Calculations with PBE+D3(BJ) in Quantum ESPRESSO were used to find at which biaxial strain in the (0001) plane the volume per atom of Hg2PBr (R3m) came to 30.3 Å³, within 0.1 Å³. The runs were restricted to the following settings: -1.5, 0, +1.5 and +3 %.

A first calculation at 0 % yielded 29.8 Å³.

The result up to this point was too low. Because stretching a crystal usually gives it more volume, the setting was changed to +1.5 %. This gave 30.4 Å³. This was within the tolerance, and the search ended.